We want the maximum zone-centre phonon frequency without LO shift of HfRu (CsCl type) to be 179 cm⁻¹, give or take 2 cm⁻¹. The setting we change is the biaxial strain in the (110) plane. Each run is a PBEsol calculation in VASP. The calculations can be done at -3, -2, -1 and 0 %. No other settings are available.

We start at -3 %. The result is 201 cm⁻¹. The first run sat at one end of the settings, and the value was too high. There is nowhere to go but the other way. So the next run uses -2 %, which gives 190 cm⁻¹. From the last two runs, a linear estimate puts the target at about -1.0 %. We take -1 %, the closest available. It gives 180 cm⁻¹. Good, that is within the tolerance. No more runs are needed.